The task is to find the biaxial strain in the (10-10) plane that brings the band gap of CdZnS2 (P3m1) to 1.05 eV, within 0.01 eV, using PBEsol in VASP 6.6.1. Before guessing, remember that the setting can only be 0, +1, +2 and +3 %, because those are the runs we are able to do.

Our first run is at 0 %, and it returns 1.23 eV. Look at where we started: an end of the range, and the value was already too high. Only one direction is left, so we go to +2 %, which gives 1.05 eV. So we are within the tolerance of the target and can stop here.